The target is a band gap of 6.13 eV for MgO (rock salt), with a tolerance of 0.01 eV. The pressure is varied, and each setting is calculated with LAK in VASP. Only the values 0, 1.5, 3 and 4.5 GPa can be sampled in the calculations.

We start at 0 GPa. The result is 5.95 eV. Run one used the outermost setting, and the value came out too low. The remaining settings are all on one side. The search moved to 1.5 GPa. This run gave 6.04 eV. The last two runs, joined by a straight line, point to about 3.0 GPa. At 3 GPa, the nearest available setting, the result is 6.13 eV. The result is within the tolerance, so the search stops. In total we made three runs.

All runs described above are listed below in the order they were made.

\begin{tabular}{lr}
\hline
pressure (GPa) & band gap (eV) \\
\hline
0 & 5.95 \\
1.5 & 6.04 \\
3 & 6.13 \\
\hline
\end{tabular}